The bulk modulus of crystals of space group Pmm2: finding a match to a target

The target is a bulk modulus of 27.59 GPa, within 1.00 GPa, among 12 crystals of space group Pmm2. Each candidate is calculated separately with PET-MAD-S 1.6 in UPET 0.3.1.

The table lists the mean nearest-neighbour distance of each candidate from earlier calculations.

| candidate | mean nearest-neighbour distance (Å) |
|---|---|
| VPtIrRe | 2.681 |
| BaNaLi4Si2 | 2.768 |
| Si5Ge8Sn3 | 2.463 |
| GaIn3Sb2As2 | 2.625 |
| Al4BiSb3 | 2.688 |
| Al5InAs6 | 2.469 |
| MgCdSeS | 2.514 |
| Al5InP6 | 2.382 |
| Al5InSb6 | 2.683 |
| Zn2Cd2TeSe2S | 2.500 |
| ZnCdHg2SeS3 | 2.470 |
| Al4AsP3 | 2.382 |

Among crystals of space group Pmm2, a larger mean nearest-neighbour distance mostly goes with lower values of bulk modulus, according to earlier results. The search uses this.

The search starts with Zn2Cd2TeSe2S: 52.38 GPa.

This is more than the target, which points toward a larger mean nearest-neighbour distance. MgCdSeS, with 2.514 Å, gives 53.42 GPa.

Moving to MgCdSeS took the result away from the target, so the mean nearest-neighbour distance is only a rough guide. The search goes on. We continue with VPtIrRe, whose mean nearest-neighbour distance is larger at 2.681 Å, because the last result is too high. This yields 256.90 GPa.

Against the rule of thumb, VPtIrRe moved the result away from the target. The mean nearest-neighbour distance alone does not decide, and the search continues. As the result lies above the target, the search continues with BaNaLi4Si2, where the mean nearest-neighbour distance is larger at 2.768 Å, and obtains 27.01 GPa.

This is the crystal that was looked for, and the search ends.